This entry records a search among 11 films that contain zirconium for one with a density of states near the Fermi level of 0.75 states/eV per atom, within 0.03 states/eV per atom. Candidates are calculated one after another with PBE, using VASP.

The candidates and their mean nearest-neighbour distance, taken from earlier calculations, are shown below.

| candidate | crystal structure | film | mean nearest-neighbour distance (Å) |
|---|---|---|---|
| ZrNbSi2(11-20) | R-3m | 7.4 Å | 2.5427 |
| Zr2Ni(101) | I4/mcm | 8.2 Å | 2.6215 |
| Zr2Al3Co3(100) | – | 8 Å, Co at the surface | 2.4670 |
| ZrSiGe(010) | Fdd2 | 4.6 Å | 2.5630 |
| ZrHfCN(11-20) | P3m1 | 4.8 Å | 2.1277 |
| SrZrGaSb(010) | Amm2 | 8.4 Å | 2.8834 |
| ZrWTe8(100) | P422 | 19.8 Å | 2.8729 |
| ZrN(001) | rock salt | 6.9 Å | 2.2326 |
| Zr2Zn(101) | I4/mmm | 12.6 Å | 2.9210 |
| ZrNiSi2(100) | Pmn2_1 | 7.7 Å | 2.4325 |
| YbZrSi2(010) | Amm2 | 6.1 Å | 2.6385 |

For films that contain zirconium, previous results suggest that the density of states near the Fermi level is mostly higher when the mean nearest-neighbour distance is larger, and the candidates are chosen with this in mind. First, SrZrGaSb(010) is calculated: 1.01 states/eV per atom. Too high, so Zr2Ni(101) is chosen next for its smaller mean nearest-neighbour distance of 2.6215 Å. Its result is 1.28 states/eV per atom. Against expectation, the value for Zr2Ni(101) is further from the target, so the mean nearest-neighbour distance is only part of the picture. As the result is too high, the search moves to a smaller mean nearest-neighbour distance, choosing ZrHfCN(11-20) (2.1277 Å). This gives 0.59 states/eV per atom. A linear estimate from the last two results points to a mean nearest-neighbour distance of roughly 2.2422 Å. The closest remaining candidate is ZrN(001), at 2.2326 Å, which gives 0.33 states/eV per atom. Contrary to the rule of thumb, ZrN(001) takes the value further from the target. Evidently the mean nearest-neighbour distance is not the only factor. As the result is too low, the search moves to a larger mean nearest-neighbour distance, choosing ZrSiGe(010) (2.5630 Å). This gives 0.73 states/eV per atom. With this result the crystal sought has been found, and the search ends.